Task: find the pressure at which the mean nearest-neighbour distance of Zr2Hf2SeS7 (Cm) reaches 2.5334 Å, within 0.0020 Å. Calculations with PBEsol in Quantum ESPRESSO answer this. Permitted settings for the runs are 0, 2, 4 and 8 GPa. Intermediate values are not available.

At 0 GPa, the result is 2.5473 Å.

Pressure usually brings the atoms closer together. As the value is too high, 2 GPa is the next setting to try. It gives 2.5346 Å.

With this result inside the tolerance, the search ends. It took two runs.